### Which biaxial strain in the (100) plane gives the strain normal to the plane we want for Fe2Co3Pt (Cmmm)

We want the biaxial strain in the (100) plane at which Fe2Co3Pt (Cmmm) has a strain normal to the plane of -0.428 %, to within 0.100 %. To find it we run PET-OMat-S in UPET at several settings. Only -1.6, -0.8, +0.8 and +1.6 % are available as settings for a run.

The first run, at -1.6 %, gives 1.103 %. The current result is too high. It helps to recall that a crystal that is stretched in a plane usually gets thinner across it. Following that, we moved to +0.8 %, with a result of -0.497 %. That is close enough to -0.428 % to count, so the search ends after two runs.